Among 16 films with (11-20) faces, we look for one with a surface energy of 1.371 J/m² within 0.070 J/m², calculating the surface energy with PET-OMAD-S in UPET 0.3.1 for one candidate at a time. The following table shows the mean nearest-neighbour distance of each candidate, taken from earlier calculations.

```
candidate	crystal structure	film	mean nearest-neighbour distance (Å)
AuPt(11-20)	WC type	9.7 Å	2.674
TiAl(11-20)	WC type	8.5 Å	2.688
Pb3TeSeS(11-20)	P3m1	10.9 Å	2.828
InAlN2(11-20)	P3m1	5.0 Å	1.931
MgBC(11-20)	P-6m2	5.7 Å	1.839
W2CO(11-20)	P3m1	5.9 Å	1.992
CdSnTe2(11-20)	R-3m	8.9 Å	2.853
GaAl3N4(11-20)	P3m1	7.8 Å	1.852
AlInSbAs(11-20)	P3m1	8.6 Å	2.540
InSb(11-20)	wurtzite	7.0 Å	2.805
Al2Ga2InSb5(11-20)	R3m	6.6 Å	2.665
Si2GeSnC2(11-20)	P3m1	5.2 Å	1.960
BaSn5(11-20)	P6/mmm	10.7 Å	3.095
CuAuPdSn2(11-20)	P3m1	4.4 Å	2.645
CuPt(11-20)	R-3m	5.5 Å	2.538
MgPb3(11-20)	P-6m2	7.0 Å	3.095
```

Among films with (11-20) faces, a larger mean nearest-neighbour distance mostly goes with a lower surface energy, according to earlier results. The search uses this to pick the next candidate. For the first candidate, Pb3TeSeS(11-20), the calculation yields 0.456 J/m². This is too low, so we turn to a crystal with a smaller mean nearest-neighbour distance: W2CO(11-20), with 1.992 Å, which gives 1.367 J/m². The result matches the target within the tolerance, which identifies this crystal as the one sought.